The task is to pick, from 15 films with (001) faces that contain silver, a crystal with a surface energy of 1.04 J/m² within 0.09 J/m². We calculate the surface energy with PET-MAD-S 1.6 in UPET 0.3.1, one candidate at a time.

We begin from the mean nearest-neighbour distance of each candidate, known from earlier calculations and shown in the table below.

```
candidate,crystal structure,film,mean nearest-neighbour distance (Å)
TaAg(001),P4/nmm,18.1 Å,2.8034
AgAu4(001),C2/m,18.4 Å,2.8557
Cs2AgF4(001),I4/mmm,14.8 Å,2.4368
AgAu2Sn(001),Cmcm,7.4 Å,2.8640
Ag2Pt3(001),C2/m,13.5 Å,2.7485
Ag2Se(001),P2_12_12_1,15.4 Å,2.6279
AgF(001),rock salt,12.2 Å,2.4483
Ag2Te(001),P2_1/c,11.4 Å,2.7803
AgPbAsS3(001),P2_1/c,3.6 Å,2.4074
Ag(001),fcc,10.1 Å,2.8783
Ag2Pd(001),Immm,8.6 Å,2.7837
CuAgSn(001),I4/mmm,6.4 Å,2.6824
BaTiAg2Se4(001),I222,4.2 Å,2.5689
AgBr(001),rock salt,14.2 Å,2.8317
Zr2Ag(001),I4/mmm,18.2 Å,2.9945
```

Earlier results for films with (001) faces that contain silver show that those with a larger mean nearest-neighbour distance mostly have a higher surface energy. This guides the choice of the next candidate.

Starting with BaTiAg2Se4(001), we obtain 0.33 J/m².

This is too low, so we turn to a crystal with a larger mean nearest-neighbour distance: CuAgSn(001), with 2.6824 Å. It gives 0.49 J/m².

The result is too low. Following the rule of thumb, we pick Ag2Te(001), which has a larger mean nearest-neighbour distance of 2.7803 Å, and obtain 0.40 J/m².

Here the rule of thumb fails: Ag2Te(001) lies further from the target, which shows that the mean nearest-neighbour distance is not the only factor. Since the result is too low, we move to Ag(001), whose mean nearest-neighbour distance of 2.8783 Å is larger. Its result is 1.04 J/m².

This settles the question: Ag(001) gives 1.04 J/m², close enough to 1.04 J/m², after four runs.